**Finding the biaxial strain in the (11-20) plane that gives AgPd (P3m1) a chosen strain normal to the plane**

We seek the biaxial strain in the (11-20) plane at which AgPd (P3m1) has a strain normal to the plane of -1.0 %, to within 0.2 %, and determine it with AM05 calculations in SIESTA 5.4.2. We are restricted to the settings -2.4, -1.2, +1.2 and +2.4 %, since these are the only ones for which calculations can be run.

The search starts at -2.4 %, where the calculation gives 3.1 %.

The value so far is too high. Since a crystal that is stretched in a plane usually gets thinner across it, the next setting lies on the side that corrects this, and it is +1.2 %. It gives -1.1 %. This is close enough to the target, and no further run is needed.